# Searching crystals of three elements for a wanted maximum zone-centre phonon frequency without LO shift

Among 11 crystals of three elements, I searched for one with a maximum zone-centre phonon frequency without LO shift of 389.9 cm⁻¹, to within 20.0 cm⁻¹, calculating candidates one by one with N12 in VASP. I list the volume per atom of each candidate here, as known from earlier calculations.

| candidate | structure | volume per atom (Å³) |
|---|---|---|
| MgTiO3 | R3c | 9.98 |
| MgHgS2 | R-3m | 23.62 |
| AgGaS2 | I-42d | 21.03 |
| Sb2SeO2 | I4/mmm | 16.36 |
| InCuSe2 | P3m1 | 24.41 |
| MgHgTe2 | I-42d | 34.15 |
| Al3BiAs2 | Imm2 | 25.07 |
| LuAuO2 | P6_3/mmc | 15.53 |
| HgCdSe2 | Cm | 29.06 |
| MgZnS2 | R-3m | 22.23 |
| BeCu3Te4 | P-43m | 23.84 |

I rely on a trend seen in earlier results for crystals of three elements: those with a larger volume per atom mostly have a lower maximum zone-centre phonon frequency without LO shift.

The first run, on MgZnS2, gives 466.7 cm⁻¹.

That is too high, so I take a crystal with a larger volume per atom: Al3BiAs2, with 25.07 Å³. It gives 354.7 cm⁻¹.

Going by a straight line through the last two results, the target lies near a volume per atom of 24.18 Å³. The closest remaining candidate is InCuSe2, at 24.41 Å³, which gives 226.7 cm⁻¹.

InCuSe2 did not behave as the rule of thumb predicts and moved the value away from the target. I conclude that the volume per atom is not everything and continue. To bring the value up I go to a smaller volume per atom: MgHgS2 at 23.62 Å³ gives 380.7 cm⁻¹.

I stopped here, since this crystal fits the target of 389.9 cm⁻¹.